Among 9 crystals of three elements, we look for a longitudinal speed of sound of 5.568 km/s, within 0.200 km/s. Calculations with HSEsol in the unnamed plane-wave code handle one candidate at a time.

The mean nearest-neighbour distance of every candidate is known from previous calculations. Here they are.

| candidate | structure | mean nearest-neighbour distance (Å) |
|---|---|---|
| YInO3 | R3c | 2.134 |
| HfZn3Ga3 | R-3m | 2.743 |
| ZrNbC2 | P-3m1 | 2.261 |
| CdPb3Se4 | Pm-3m | 2.995 |
| SrNiF6 | R-3m | 1.860 |
| Y3CdN | Pm-3m | 2.589 |
| ZrTaC2 | P-3m1 | 2.256 |
| Y3MgN | Pm-3m | 2.621 |
| InAuSn | half-Heusler | 2.844 |

Among crystals of three elements, a larger mean nearest-neighbour distance usually goes with a lower longitudinal speed of sound. The search uses this as a guide. First up is ZrTaC2, with a result of 7.578 km/s. That is too high, so the next candidate should have a larger mean nearest-neighbour distance. The choice is Y3MgN, whose mean nearest-neighbour distance is 2.621 Å. It gives 5.722 km/s. The result falls within the tolerance. This is the crystal the search set out to find.